**Which strain along [001] under uniaxial stress gives ZrHfO4 (P-4m2) the wanted minimum direct gap**

This search looks for the strain along [001] under uniaxial stress that gives ZrHfO4 (P-4m2) a minimum direct gap of 4.28 eV, within 0.01 eV. Each run is a calculation with PBE in VASP. The calculations could be run only at -1.5, -1, -0.5 and 0 %.

We start at 0 %. The result is 4.34 eV. The first result, from an end of the range, was too high. All remaining settings lie on one side of it. The next choice is -1 %. That run returns 4.28 eV. That is within the tolerance, so the search ends here.